**Finding a crystal of the required effective electron mass among crystals that contain indium**

Aim: find among 11 crystals that contain indium one whose effective electron mass is 0.083 mₑ, within 0.010 mₑ. Candidates are run one by one with MS2 in GPAW. The crystal structures had been relaxed beforehand with PBEsol. The table below gives the band gap of every candidate, taken from earlier calculations.

| candidate | band gap (eV) |
|---|---|
| AlInAsP (Pmm2) | 1.4 |
| Ga5InSb3P3 (Pm) | 0.5 |
| Al5InAs6 (P3m1) | 1.2 |
| Al2GaInSbAsP2 (Pm) | 0.7 |
| Ga5InSb2AsP3 (Pm) | 0.6 |
| CuInS2 (P6_3/mmc) | 1.3 |
| InI (Cmcm) | 0.9 |
| ZnIn4CdO8 (F-43m) | 1.3 |
| ScInN2 (R3m) | 1.3 |
| InCl (Cmcm) | 0.8 |
| InBr (Cmcm) | 0.7 |

Among crystals that contain indium, a larger band gap has mostly gone with a larger effective electron mass in earlier results. The search uses this as a guide.

The calculation for CuInS2, the first candidate, gives 0.338 mₑ. Above target, hence a candidate with a smaller band gap: Ga5InSb2AsP3, with 0.6 eV, giving 0.085 mₑ. That is the one. Two runs in all.